One candidate at a time, the formation energy of 11 crystals that contain molybdenum is calculated with PBE+D3(BJ) in GPAW 26.7.0 until one comes to −0.3691 eV/atom, within 0.0300 eV/atom. The table lists the volume per atom of every candidate, taken from earlier calculations.

| candidate | structure | volume per atom (Å³) |
|---|---|---|
| W3MoTe7S | Pm | 23.572 |
| TiMoSe4 | P-6m2 | 20.256 |
| ReMoTe2S2 | P3m1 | 19.887 |
| WMo3S8 | P6_3/mmc | 17.300 |
| TaMoS4 | P-6m2 | 18.044 |
| WMo2SeS5 | P3m1 | 17.619 |
| ReWMo2S8 | Pm | 17.075 |
| WMoSe4 | P-3m1 | 19.741 |
| PtMoTe2S2 | P-6m2 | 20.716 |
| ReMo2SnS8 | P3m1 | 18.447 |
| MoN | WC type | 9.929 |

Trend from earlier results, limited to crystals that contain molybdenum: larger volume per atom, mostly higher formation energy. Candidates are picked accordingly. For W3MoTe7S, the first candidate, the formation energy comes out as −0.1802 eV/atom. The value is above the target, so PtMoTe2S2 comes next. Its volume per atom, 20.716 Å³, is smaller, and its result is −0.0812 eV/atom. With PtMoTe2S2, the result went the wrong way, so the volume per atom is not all that counts. The search goes on from here. To bring the value down, TaMoS4 is taken next, with a smaller volume per atom of 18.044 Å³. It gives −1.0857 eV/atom. A straight line through the last two results puts the target at a volume per atom of about 19.950 Å³. Of the remaining candidates, ReMoTe2S2 comes nearest, with 19.887 Å³. It gives −0.3609 eV/atom. It matches the target of −0.3691 eV/atom. Search complete after four runs.